# Target band gap among crystals of space group R32

The question here is which of 11 crystals of space group R32 has a band gap of 1.4 eV, to within 0.2 eV. We calculate the band gap for one candidate at a time with r2SCAN in VASP. The geometries used here come from an earlier relaxation with PBEsol. The mean atomic mass of all candidates is already available, as shown in the following table.

\begin{tabular}{lr}
\hline
candidate & mean atomic mass (u) \\
\hline
MgSnO3 & 38 \\
BaZrAl2O6 & 38 \\
Y2ZrPbO6 & 57 \\
Nb3Cr3Si2 & 61 \\
AlGaO3 & 29 \\
Sr5Mg & 77 \\
MgGeO3 & 29 \\
MgSiO3 & 20 \\
AlInS3 & 48 \\
Sc2SnPbO6 & 51 \\
SnSb5 & 121 \\
\hline
\end{tabular}

Earlier results for crystals of space group R32 show that those with a higher mean atomic mass mostly have a smaller band gap, which guides the choice.

The first candidate is MgSnO3, and its band gap comes out as 3.0 eV.

Since the value is too high, a crystal with a higher mean atomic mass comes next. That is Nb3Cr3Si2, at 61 u, and it yields 0.0 eV.

From a straight line through the last two results, the mean atomic mass we want is about 50 u. The nearest remaining candidate is Sc2SnPbO6 (51 u), giving 1.3 eV.

That makes this the crystal we were after, and the search is complete.